## Change in volume per atom across zinc-doped crystals that contain phosphorus: search for a target value

Using UPET with PET-OMAD-S, candidates from 9 zinc-doped crystals that contain phosphorus are calculated one by one until one has a change in volume per atom of -0.43 % within 0.03 %.

From earlier calculations, each candidate has a known distance to the site's neighbours:

| candidate | crystal structure | defect | mean distance to neighbours (Å) |
|---|---|---|---|
| AlInSbP | P3m1 | Zn-doped, cell of 36 atoms | 2.53 |
| Ru4AsP | P4mm | Zn-doped, cell of 24 atoms | 2.59 |
| AlGa2PN2 | P3m1 | Zn-doped, cell of 36 atoms | 2.11 |
| AlB4PN4 | R3m | Zn-doped, cell of 40 atoms | 1.80 |
| In3AsP2 | I4/mmm | Zn-doped, cell of 30 atoms | 2.64 |
| AlP | zinc blende | Zn-doped, cell of 32 atoms | 2.35 |
| AlGa4AsP4 | R3m | Zn-doped, cell of 30 atoms | 2.35 |
| GaP | R3m | Zn-doped, +1.6% biaxial strain in the (111) plane, cell of 32 atoms | 2.38 |
| Ga4AsP3 | P-4m2 | Zn-doped, cell of 32 atoms | 2.37 |

For zinc-doped crystals that contain phosphorus, a larger distance to the site's neighbours has mostly gone with a smaller change in volume per atom in earlier results. The choice is guided by that.

With Zn-doped GaP as the starting point, the result is -0.07 %. That is too high, so a crystal with a larger distance to the site's neighbours is next: Zn-doped AlInSbP, whose distance to the site's neighbours is 2.53 Å. It gives -0.30 %. From the last two results, a straight line points to a distance to the site's neighbours near 2.61 Å. Running Zn-doped Ru4AsP, at 2.59 Å, gives -0.42 %. This is the crystal that was looked for. It meets -0.43 %, and the search needed three runs.